### Which biaxial strain in the (110) plane brings Sn (diamond) to the wanted density

The question was at which biaxial strain in the (110) plane the density of Sn (diamond) reaches 5.27 g/cm³, within 0.01 g/cm³. I answered it with PW91 calculations in VASP 6.6.1. For the setting itself, the options are limited to 0, +0.75, +1.5 and +2.25 %.

I started at 0 %, which gave 5.35 g/cm³. With the current value too high, and given that stretching a crystal usually lowers its density, the sensible next step was +1.5 %. It produced 5.25 g/cm³.

The results at 0 % and +1.5 % bracket the target, so +0.75 % came next. That gave 5.30 g/cm³. Neither of the adjacent settings +0.75 % and +1.5 % gets within the tolerance, although 5.27 g/cm³ lies between what they give. The best of them is +1.5 %, with 5.25 g/cm³. By linear interpolation the target would be reached at about +1.20 %, which is not one of the available settings.